Which biaxial strain in the (0001) plane gives WSiC2 (P3m1) the strain normal to the plane we want?

Using PBEsol in VASP, I look for the biaxial strain in the (0001) plane at which the strain normal to the plane of WSiC2 (P3m1) equals 0.449 %, within 0.060 %. Keep in mind that the calculations cover just -1, -0.5, +0.5 and +1 %. Values in between were not computed.

Starting at +0.5 %, I obtain -0.291 %. The value so far is too low. Since a crystal that is stretched in a plane usually gets thinner across it, I know which side to search on, and I try -0.5 % next. It gives 0.285 %. Drawing a straight line through the last two results, I expect the target near -0.78 %. I run the closest available setting, -1 %, and get 0.571 %. The target of 0.449 % falls between the results of the neighbouring settings -1 % and -0.5 %, and neither lies within the tolerance. So I end without a match and note -1 % as the closest, with 0.571 %. Drawing a straight line between the two results, I estimate about -0.79 %.